## Al2SeS (single layer): biaxial strain in its plane required for a specified film height

For Al2SeS (single layer), the biaxial strain in its plane is varied until the film height reaches 4.75 Å within 0.01 Å. All runs use PBE in VASP 6.6.1. The set of permitted settings is limited to -2, -1, 0, +1 and +2 %.

The initial run is made at 0 % and gives 4.82 Å. With one result too high and no direction known, the next run goes to +1 %. It gives 4.79 Å. The last two runs define a straight line that meets the target at about +2.3 %. The nearest possible setting, +2 %, yields 4.75 Å. The run at +2 %, with 4.75 Å, meets the target of 4.75 Å. In total the search needed three runs.